Question: which biaxial strain in the (001) plane brings the minimum direct gap of MgTi2O5 (Cmcm) to 2.897 eV, within 0.020 eV? We use PBE calculations in VASP 6.6.1 to find out. Only the settings -2, -1, 0, +1 and +2 % can be used for the runs.

At 0 %, the first run gives 2.823 eV.

This falls short of the target. One point is not enough to choose a direction. At -2 % we get 2.979 eV.

From the last two runs, a straight line points to about -0.9 %. We use -1 %, the nearest available setting. The result is 2.901 eV.

This is close enough to 2.897 eV. We stop after three runs.